**Control of the volume per atom of AlNiCu (Imma) through the pressure**

I searched for the pressure at which the calculated volume per atom of AlNiCu (Imma) equals 11.67 Å³ within 0.02 Å³. All runs used LDA in CP2K 2026.2. Only a fixed set of settings could be run, namely 0, 1.5, 3, 4.5 and 6 GPa.

At 0 GPa, the first calculation yielded 11.88 Å³. It is known that pressure lowers the volume per atom. Because the current value was too high, this pointed to 1.5 GPa as the next setting, and the run there gave 11.78 Å³.

A straight line through the last two runs reaches the target at about 3.1 GPa. The nearest available setting is 3 GPa, and it gave 11.68 Å³. Since this value lies within the tolerance, no further runs were needed, and the search took three runs in total.